This section searches 9 crystals of space group Cmmm that contain fluorine for one with a mean nearest-neighbour distance of 2.049 Å, within 0.020 Å, calculating one candidate at a time with SevenNet-0 in SevenNet. Known values of mean atomic mass for all candidates:

```
candidate  mean atomic mass (u)
Na2YSe2F                  51.97
Na2YTe2F                  68.18
Na2YS2F                   36.33
Na2ScTe2F                 60.86
MgCoF4                    26.54
Mg3CdF8                   28.11
Sb3O7F                    45.12
CdCoF4                    41.22
FeSnF4                    41.76
```

Earlier results for crystals of space group Cmmm that contain fluorine show that those with a higher mean atomic mass mostly also have a larger mean nearest-neighbour distance. This guides the choice of candidates. The search begins with Na2YSe2F, which gives 2.589 Å. This is too high, so a crystal with a lower mean atomic mass comes next: Mg3CdF8, whose mean atomic mass is 28.11 u. It gives 2.036 Å. With this crystal found, the search is complete after two runs.